The aim is to find, among 8 crystals that contain palladium, one with an elastic constant C33 of 144.12 GPa ± 6.00 GPa. Candidates are calculated one by one with PET-OMat-S in UPET.

For each candidate, the formation energy from earlier calculations is shown in the table.

\begin{tabular}{lrr}
\hline
candidate & structure & formation energy (eV/atom) \\
\hline
CoNiPd2 & P3m1 & 0.053 \\
InAuPd2 & P4\_2/mmc & -0.381 \\
Au5Pd3 & P4mm & -0.075 \\
Ni3Pd3Si2Ge & P-6 & -0.566 \\
Pd3PtSi4 & P4mm & -0.513 \\
LaPd2Si & R-3m & -0.842 \\
FeCo3Ni3Pd & P4mm & 0.002 \\
PdRuGe & P4/nmm & -0.130 \\
\hline
\end{tabular}

Among crystals that contain palladium, earlier results link a higher formation energy to a higher elastic constant C33 in most cases. We use this to choose.

A first calculation on Pd3PtSi4 gives 307.64 GPa. To bring the value down, a crystal with a lower formation energy is chosen. This is LaPd2Si (-0.842 eV/atom), which gives 111.51 GPa. This is too low. A crystal with a higher formation energy is next: Ni3Pd3Si2Ge, with -0.566 eV/atom. It gives 198.11 GPa. The search ends without a match. Based on the results so far and the search rule, the wanted crystal should have a formation energy between -0.842 eV/atom and -0.566 eV/atom. No untried candidate falls in that range. The closest result was for LaPd2Si, at 111.51 GPa.